Calculations with optB88-vdW in CP2K are used to find a suitable share of Hf replaced by Ti for Hf4ZnAu (C2/m). The target is a density of states near the Fermi level of 0.799 states/eV per atom. The tolerance is 0.010 states/eV per atom. Structure relaxation was done in a separate step with PBEsol. Only the settings 0, 25, 50, 75 and 100 % are available for runs.

The starting setting is 75 %. The calculated value there is 0.764 states/eV per atom. The result lies below the target. The direction of change is not yet known. The next run, at 25 %, gives 0.645 states/eV per atom. A linear estimate from the last two runs puts the target near 90 %. The closest setting that can be used is 100 %. It gives 0.793 states/eV per atom. The target of 0.799 states/eV per atom is reached within the tolerance. The search stops after three runs.